Selecting one of the beryllium-doped crystals by its substitution energy

The question here is which of 8 beryllium-doped crystals has a substitution energy of -1.3 eV, to within 0.1 eV. I calculated the substitution energy of the candidates one after another with PET-OMAD-S, using UPET 0.3.1. The following table gives the previously calculated distance to the site's neighbours for each candidate.

```
candidate  crystal structure                      defect  mean distance to neighbours (Å)
MgGeAs2                I-42d  Be-doped, cell of 40 atoms                             2.32
Pt                       fcc  Be-doped, cell of 36 atoms                             2.70
GaAs             zinc blende  Be-doped, cell of 32 atoms                             2.27
Al7As5P2                 R3m  Be-doped, cell of 42 atoms                             2.26
LiZrAlPd               F-43m  Be-doped, cell of 32 atoms                             2.67
Al3SbAs2                Imm2  Be-doped, cell of 30 atoms                             2.33
Ru                       hcp  Be-doped, cell of 36 atoms                             2.65
Al4BSbAs4                 Cm  Be-doped, cell of 30 atoms                             2.36
```

Within beryllium-doped crystals, earlier calculations show that the substitution energy mostly moves against the distance to the site's neighbours, such that a larger distance to the site's neighbours means a lower substitution energy. The search followed this trend. My first calculation was for Be-doped LiZrAlPd, giving 0.5 eV. This is too high, so I turned to a crystal with a larger distance to the site's neighbours: Be-doped Pt, whose distance to the site's neighbours is 2.70 Å. It gave -1.2 eV. This crystal is therefore the one I was looking for.